# Screening crystals of space group R3m that contain sulfur for a target minimum direct gap

Target: a minimum direct gap of 1.44 eV, within 0.06 eV. Candidates: 10 crystals of space group R3m that contain sulfur. Method: rVV10 in the unnamed code, one candidate at a time. For each candidate, the mean nearest-neighbour distance is known from earlier calculations. The table shows these values.

```
candidate,mean nearest-neighbour distance (Å)
GeSb2S4,2.6893
WSeS,2.4876
InS,2.5667
GeAs2Te2S2,2.7296
ScGeSbS4,2.5939
CSO,1.3042
GeBiSbS4,2.7394
MoS2,2.4354
ScInGeS4,2.5514
WS2,2.4402
```

In earlier results for crystals of space group R3m that contain sulfur, the mean nearest-neighbour distance and the minimum direct gap mostly move in opposite directions. A larger mean nearest-neighbour distance points to a smaller minimum direct gap. This guides the search.

1. First we calculate ScInGeS4. The minimum direct gap is 1.00 eV.
2. The result is below the target. Next is WS2, whose mean nearest-neighbour distance is smaller, at 2.4402 Å. It gives 1.77 eV.
3. A linear estimate from the last two results gives a mean nearest-neighbour distance of about 2.4879 Å. The closest remaining candidate is WSeS, at 2.4876 Å. The result is 1.63 eV.

After three runs, the search stopped without a hit. The expected range for the mean nearest-neighbour distance is 2.4876 Å to 2.5514 Å. This follows from the results and the rule used to pick candidates. No untried candidate is inside this range. The best result was 1.63 eV, for WSeS.